### Finding the strain along [0001] under uniaxial stress at which Cr3Mo3Si2 (R32) reaches a target volume per atom

To find the strain along [0001] under uniaxial stress that gives Cr3Mo3Si2 (R32) a volume per atom of 12.670 Å³ (within 0.020 Å³), I ran a series of PBEsol calculations in VASP. Only the following settings can be run: -3, -1.5, 0, +1.5 and +3 %.

I started at 0 %, which gives 12.832 Å³. Here it helps to recall that stretching a crystal usually gives it more volume. The value is currently too high, so the next run uses -3 % and gives 12.670 Å³. That counts as a match for the target, and the search is finished after two runs.